### Locating the target formation energy in a screen of crystals of space group P-1 that contain chlorine

The task is to find, among 13 crystals of space group P-1 that contain chlorine, one with a formation energy of −0.2577 eV/atom within 0.0200 eV/atom. The formation energy is calculated with r2SCAN+D3(BJ) in the unnamed code, candidate by candidate.

For each candidate, the volume per atom from earlier calculations is listed below.

```
candidate	volume per atom (Å³)
TeH5C9ClO	12.04
C8NCl4	15.84
H5C9SClO	10.98
C4S3Cl4	20.73
NiH12C12N2Cl4	11.11
H2C9S2N2Cl2	13.50
As2H2C9S2Cl2	15.93
P2H2C9S2Cl2	15.17
Sb2H2C9S2Cl2	17.27
PtH12C12N2Cl4	11.45
PdH12C12N2Cl4	11.39
H5SeC9ClO	11.30
HgH4C3NCl2	13.74
```

Among crystals of space group P-1 that contain chlorine, a larger volume per atom has mostly gone with a higher formation energy in earlier results, and the choice follows this.

P2H2C9S2Cl2 comes first and gives 0.0958 eV/atom. Above target. The next candidate, NiH12C12N2Cl4, has a smaller volume per atom of 11.11 Å³ and gives −0.2490 eV/atom. This crystal fits the target within tolerance, so the search stops here.